Identification of a crystal of prescribed density among crystals of three elements

Calculations with LDA in CP2K 2026.2 were performed for one candidate at a time, in order to identify among 14 crystals of three elements one whose density is 2.47 g/cm³, within 0.20 g/cm³.

The mean atomic mass of each candidate is already known and is listed below.

\begin{tabular}{lr}
\hline
candidate & mean atomic mass (u) \\
\hline
Zn2AsO5 (P-1) & 35.7 \\
Al3BN4 (P-43m) & 18.5 \\
Mg3Zn2O5 (R-3m) & 28.4 \\
ScIn3N4 (Pc) & 55.7 \\
InCuAg (P3m1) & 95.4 \\
NiAs2O6 (P-31m) & 33.8 \\
Si3Ge3N8 (Pm) & 29.6 \\
ZnCdTe2 (Pmc2\_1) & 108.2 \\
Ga2PBr (R3m) & 62.6 \\
La2Mn2I (P-6m2) & 102.9 \\
Al3Ga5As8 (Cm) & 64.3 \\
AlB2N3 (Fmm2) & 15.1 \\
Al3InO6 (R-3) & 29.2 \\
Zr4CN3 (Cmmm) & 52.4 \\
\hline
\end{tabular}

The selection was guided by earlier results for crystals of three elements, in which a higher mean atomic mass is mostly accompanied by a higher density.

For Si3Ge3N8, the first candidate, the calculation gave 4.45 g/cm³. A crystal with a lower mean atomic mass was needed after this high value, and Al3BN4, at 18.5 u, was calculated, giving 3.42 g/cm³. The target having been exceeded, AlB2N3 was chosen for its lower mean atomic mass of 15.1 u. Its calculation gave 2.39 g/cm³. This crystal was therefore identified as the one sought, after three runs.